The task is to identify which of 11 crystals that contain silicon reaches a longitudinal speed of sound of 4.4 km/s within 0.1 km/s. Calculations with PBEsol in VASP 6.6.1 treat one candidate at a time. The following table reports the volume per atom of each candidate from earlier calculations.

```json
[
  {"candidate": "Cu2HgSiSe4 (I-42m)", "volume per atom (Å³)": 22.13},
  {"candidate": "Si9Ge (I-4)", "volume per atom (Å³)": 20.30},
  {"candidate": "SrAlSiH (P3m1)", "volume per atom (Å³)": 18.42},
  {"candidate": "W3SiC4 (P-43m)", "volume per atom (Å³)": 12.15},
  {"candidate": "Sr2SiO4 (I4/mmm)", "volume per atom (Å³)": 11.93},
  {"candidate": "ZrPdSi (Pnma)", "volume per atom (Å³)": 16.08},
  {"candidate": "BaSi2 (P4_332)", "volume per atom (Å³)": 24.64},
  {"candidate": "ZrTaSi2 (R-3m)", "volume per atom (Å³)": 17.76},
  {"candidate": "In2CdSiAs4 (I-42m)", "volume per atom (Å³)": 25.94},
  {"candidate": "NbSiC2 (P3m1)", "volume per atom (Å³)": 12.10},
  {"candidate": "Hf2SiGeO8 (Cmmm)", "volume per atom (Å³)": 10.50}
]
```

Within crystals that contain silicon, earlier results link a larger volume per atom to a smaller value of longitudinal speed of sound in most cases. The candidates are chosen accordingly.

First, Si9Ge is calculated, giving a longitudinal speed of sound of 8.0 km/s. The result lies above the target. The search therefore moves to In2CdSiAs4, whose volume per atom is larger at 25.94 Å³, and obtains 4.3 km/s. This crystal fulfils the condition, which concludes the search.